The question is which share of B replaced by C brings the distance to the site's neighbours of Fe3NiB4 (Pm) to 1.789 Å, within 0.005 Å. Calculations with PBEsol in VASP answer it. Runs are possible only at 0, 6.25, 12.5 and 25 %.

The search starts at 25 %. The result is 1.694 Å. The first setting lay at the edge of the range. The resulting value was too low. The search could only continue in one direction. It continued with 12.5 %. The value there is 1.720 Å. Right direction, too small a step. The next setting is 0 %. It yields 1.790 Å. This matches the target within the tolerance. The search ends here.